We are given 12 crystals with the cubic Laves structure. We look for one whose minimum optical phonon frequency equals 41 cm⁻¹ to within 3 cm⁻¹. Each candidate is calculated separately with SevenNet-l3i5 in SevenNet. Before starting, we collect the mean nearest-neighbour distance of each candidate. These results come from earlier calculations and appear in the table below.

| candidate | mean nearest-neighbour distance (Å) |
|---|---|
| MgCu2 | 2.627 |
| CaPd2 | 2.899 |
| Li2Lu | 3.029 |
| ScNi2 | 2.579 |
| NaAg2 | 3.014 |
| Li2La | 3.205 |
| NaAu2 | 2.977 |
| ScCo2 | 2.573 |
| HfMo2 | 2.836 |
| NaCd2 | 3.181 |
| HfNb2 | 2.920 |
| ScFe2 | 2.606 |

For crystals with the cubic Laves structure, earlier results link the mean nearest-neighbour distance to the minimum optical phonon frequency. A larger mean nearest-neighbour distance mostly comes with a lower minimum optical phonon frequency. The search follows this trend.

The search begins with ScFe2, which gives 155 cm⁻¹.

That value is too high. A larger mean nearest-neighbour distance should help, so we try Li2La (3.205 Å). The result is 32 cm⁻¹.

We draw a straight line through the last two results. It reaches the target near a mean nearest-neighbour distance of 3.161 Å. The closest candidate left is NaCd2 (3.181 Å), which gives 41 cm⁻¹.

This lies within the tolerance. The search therefore stops at this crystal.